Suppose we want the static permittivity of Mg2ZnO3 (Immm) to be 14.6, give or take 0.3. What biaxial strain in the (001) plane is needed? Calculations with PBEsol, using VASP 6.6.1, will tell us. You cannot pick any setting you like, though. A run can be carried out at 0, +1.5, +3 and +4.5 % only.

Starting at 0 %, we obtain 13.7.

Because the first run was already at an extreme setting and came out too low, only settings in the other direction remain. We therefore move to +1.5 %, which gives 15.1.

Between the neighbouring settings 0 % and +1.5 %, the result passes the target of 14.6, yet neither lands within the tolerance. The search therefore ends without a match. The nearest result is 15.1, for +1.5 %, and interpolating in a straight line puts the target at about +1.0 %.